## How strain along [010] under uniaxial stress controls the volume per atom of Zn3TeSeS (Cm)

The task: find the strain along [010] under uniaxial stress at which the volume per atom of Zn3TeSeS (Cm) comes to 23.980 Å³, within 0.010 Å³. The runs use MACE-MPA-0 in MACE 0.3.16. Only a limited set of settings is available. It consists of -2.4, -1.6, -0.8 and 0 %.

First try: 0 %. This gives 24.267 Å³. Here the result is too high. It is known that stretching a crystal usually gives it more volume. Following this, we try −0.8 %. It yields 24.175 Å³.

Draw a straight line through the last two results. It hits the target at about −2.50 %. We run the nearest setting, −2.4 %, and get 23.986 Å³. This is within the tolerance. The search ends.